**Dependence of the electronic permittivity of WS2 (P6_3/mmc) on biaxial strain in the (0001) plane**

A series of PBE+D3(BJ) calculations with VASP 6.6.1 was used to identify the biaxial strain in the (0001) plane at which the electronic permittivity of WS2 (P6_3/mmc) comes to 11.85, within 0.02. Calculations are available only at the following settings: -2, -1, 0, +1 and +2 %.

At 0 %, the calculation gives 11.60. The result is too low. Because one run does not reveal the trend, a further calculation at +2 % was carried out, giving 11.86. The result is within the tolerance, so no further runs were required.